Which of 14 crystals of space group Cmcm that contain oxygen reaches a bulk modulus of 65.6 GPa, within 5.0 GPa, is settled by calculation. With PBEsol in the unnamed code, the candidates are treated one at a time. The following table gives, for each candidate, the formation energy obtained in earlier calculations.

```
candidate  formation energy (eV/atom)
BaMgSO                        -2.2682
CaTeO4                        -1.6747
Al2SnO5                       -2.5021
Li2CrO4                       -2.0454
MgVO3                         -2.5710
SrCuSO                        -1.4024
MnSeO4                        -0.9432
MgSeO4                        -1.4840
Ti2AlO5                       -3.0583
CaSeO4                        -1.7257
Al2SiO5                       -2.9323
SrZnSO                        -1.8460
CaRuO3                        -1.8924
NiMoO4                        -1.5481
```

Among crystals of space group Cmcm that contain oxygen, a higher formation energy has mostly gone together with a lower bulk modulus in earlier results, and the search makes use of this.

First we calculate MgVO3, which gives 115.6 GPa. Since the value is too high, the next candidate is CaRuO3, with a higher formation energy of -1.8924 eV/atom. Its result is 177.8 GPa. With CaRuO3 the value moved the wrong way. The formation energy guides the search, but it does not decide everything, and we carry on. To bring the value down, we move to a higher formation energy and take MnSeO4, at -0.9432 eV/atom. The calculation gives 60.3 GPa. Since the value is too low, the next candidate is MgSeO4, with a lower formation energy of -1.4840 eV/atom. Its result is 62.9 GPa. With this, the crystal that matches the target of 65.6 GPa has been found.